### Screening crystals that contain zinc for a crystal with a given minimum optical phonon frequency

We search among 9 crystals that contain zinc for a crystal with a minimum optical phonon frequency of 31 cm⁻¹, within 2 cm⁻¹. We calculate the minimum optical phonon frequency for one candidate at a time with SevenNet-0+D3(BJ) in SevenNet 0.13.0.

For each candidate, the bulk modulus is known from earlier calculations, as the following table shows.

| candidate | structure | bulk modulus (GPa) |
|---|---|---|
| Mg4ZnCdO6 | P2/m | 151.08 |
| Sr2ZnBiP | P2_1/m | 31.55 |
| Sr2ZnTeO6 | C2/m | 121.74 |
| Zn3CdO4 | Cm | 128.29 |
| Mg3Zn4CdO8 | Pm | 126.15 |
| Sc2ZnSe2S2 | Cmm2 | 37.85 |
| Zn2PbO4 | spinel | 138.08 |
| Zn4Si3GeN8 | P1 | 196.94 |
| HfZn2O4 | spinel | 164.59 |

Among crystals that contain zinc, earlier results indicate that the bulk modulus and the minimum optical phonon frequency mostly rise together, with a higher bulk modulus pointing to a higher minimum optical phonon frequency. This guides the search.

Our first calculation, for Sr2ZnTeO6, gives 58 cm⁻¹. Since the result is too high, the next candidate has a lower bulk modulus. Sc2ZnSe2S2 (37.85 GPa) gives 69 cm⁻¹. Contrary to the rule of thumb, Sc2ZnSe2S2 takes the value further from the target. The bulk modulus evidently does not decide the outcome alone, and the search goes on. To bring the value down, we move to Sr2ZnBiP, which has a lower bulk modulus (31.55 GPa). Its result is 31 cm⁻¹. This crystal is therefore the one we look for, and the search ends.